## Finding the strain along [11-20] under uniaxial stress that gives InCuSe2 (R3m) a chosen volume per atom

Which strain along [11-20] under uniaxial stress gives InCuSe2 (R3m) a volume per atom of 25.486 Å³, within 0.020 Å³? We answer this with PET-OMat-S calculations in UPET 0.3.1. We restrict the search to -2, -1, 0, +1 and +2 %, since these are the only settings at which a run is possible.

Our first setting is 0 %. It gives 25.297 Å³.

So far the result is too low. We know that stretching a crystal usually gives it more volume. This points us to +2 %, and the run there gives 25.473 Å³. The result matches 25.486 Å³ within the tolerance, which ends the search.